## Finding the biaxial strain in the (010) plane that gives BaMg14Ga (Amm2) a chosen volume per atom

At which biaxial strain in the (010) plane does the volume per atom of BaMg14Ga (Amm2) come to 23.482 Å³? The tolerance is 0.030 Å³. To answer this, I ran LDA calculations in VASP 6.6.1. The set of possible settings is -1, -0.5, 0, +0.5 and +1 %, and no others can be run.

The search begins at 0 %. Here the result is 23.192 Å³.
So far the result is too low. Since stretching a crystal usually gives it more volume, the next setting should be +1 %. The run with +1 % gives 23.464 Å³.
The target of 23.482 Å³ is met within the tolerance. The search took two runs.